Biaxial strain in the (001) plane as a control parameter for the density of InWO4 (Cmmm)

The question addressed here is the biaxial strain in the (001) plane needed for the density of InWO4 (Cmmm) to reach 7.95 g/cm³ within 0.01 g/cm³. It is answered by MS-PBEl calculations run in VASP 6.6.1. Calculations are available only at 0, +1, +2 and +3 %.

A first calculation at +1 % yields 8.05 g/cm³. So far the value is too high. It is known that stretching a crystal usually lowers its density. The next run accordingly used +2 % and obtained 7.96 g/cm³. This lies within the tolerance, and the search ends after two runs.